### Screening of crystals that contain strontium for a given Debye temperature

We looked for a Debye temperature of 606.54 K, within 10.00 K, among 12 crystals that contain strontium. One candidate at a time was calculated with rigid-ion Morse in LAMMPS.

For each candidate, the mean nearest-neighbour distance has been calculated previously. The values are collected below.

| candidate | mean nearest-neighbour distance (Å) |
|---|---|
| SrZnSi2O6 (C2/c) | 1.725 |
| SrCaSn2O6 (Fm-3m) | 2.188 |
| Ba2SrTi3O9 (Cmmm) | 2.146 |
| Sr2ZrTiO6 (P4/m) | 2.129 |
| BaSrO2 (P-6m2) | 2.647 |
| SrO (zinc blende) | 2.469 |
| Ba3SrZr4O12 (Im-3m) | 2.266 |
| BaSr2Zr2SnO9 (Cmmm) | 2.234 |
| BaSrZrTiO6 (F-43m) | 2.164 |
| BaSrZrTiO6 (P4/nmm) | 2.156 |
| Sr2ZrTiO6 (P4/mcc) | 2.128 |
| Sr2ZrTiO6 (Fm-3m) | 2.147 |

The search is guided by a trend seen in earlier results for crystals that contain strontium. In these, a larger mean nearest-neighbour distance is mostly accompanied by a lower Debye temperature. The first candidate was BaSrZrTiO6 (P4/nmm), with a Debye temperature of 553.39 K. The last result fell short of the target. We therefore moved to a smaller mean nearest-neighbour distance and calculated Sr2ZrTiO6 (P4/m) (2.129 Å), obtaining 602.46 K. It is therefore the crystal that was looked for. The search required two runs.